**Finding a suitable in-plane Young's modulus among single layers**

We have 11 single layers and want one whose in-plane Young's modulus is 114 N/m, give or take 6 N/m. The in-plane Young's modulus is calculated with tblite 0.8.0 at the GFN1-xTB level, one crystal at a time. From earlier calculations we already know the mean nearest-neighbour distance of each candidate:

| candidate | mean nearest-neighbour distance (Å) |
|---|---|
| Si3C5 | 1.6102 |
| B4PN3 | 1.5178 |
| Nb2Se3S | 2.4854 |
| ZrSeS | 2.5766 |
| GeSiC2 | 1.8432 |
| Mo3Se5S | 2.5307 |
| B6PN5 | 1.4817 |
| WSe2 | 2.5234 |
| GeC | 1.8917 |
| B3PN2 | 1.5390 |
| Nb2SeS3 | 2.4503 |

Earlier results for single layers show that those with a larger mean nearest-neighbour distance mostly have a lower in-plane Young's modulus. We use this to guide our choice.

We start with WSe2, whose in-plane Young's modulus comes out as 107 N/m. We are below the target, so we go to Nb2Se3S, whose mean nearest-neighbour distance is smaller at 2.4854 Å. This gives 26 N/m. Against the rule of thumb, Nb2Se3S takes us further from the target. This shows that mean nearest-neighbour distance is not the only thing that matters, but we continue. We are below the target, so we go to GeC, whose mean nearest-neighbour distance is smaller at 1.8917 Å. This gives 116 N/m. This lies within the tolerance, so we have found our crystal after three runs.